The question here was which of the 11 crystals that contain strontium reaches a formation energy of -2.316 eV/atom to within 0.100 eV/atom. I used SevenNet-l3i5 in SevenNet 0.13.0 and calculated the candidates one after the other. The following table shows the mean nearest-neighbour distance of the candidates, as known from earlier calculations.

```
candidate      structure  mean nearest-neighbour distance (Å)
Sr3ZrTi2O9         P-3m1                                2.141
Sr2CuO3             Immm                                2.151
Sr2TiGeO6          Fm-3m                                2.092
SrCaTi4Pb2O12     I4/mmm                                2.123
SrScIr4            F-43m                                2.824
Sr2HfTiO6           I4/m                                2.125
Sr3NbGaO7           I4mm                                2.110
SrMg2Sb2           P-3m1                                2.998
SrLaSn2O6            R32                                2.207
SrSc2HfGe2          I4mm                                2.925
SrCaHf2O4F4           Pm                                2.165
```

Among crystals that contain strontium, a larger mean nearest-neighbour distance mostly goes with a higher formation energy, according to earlier results. This helped me decide which candidate to try.

I began the search with Sr3ZrTi2O9 and obtained -3.156 eV/atom.

Because the result was too low, I looked for a larger mean nearest-neighbour distance and chose SrLaSn2O6 at 2.207 Å. I got -2.257 eV/atom.

This crystal is the one I was looking for, so the search ended there.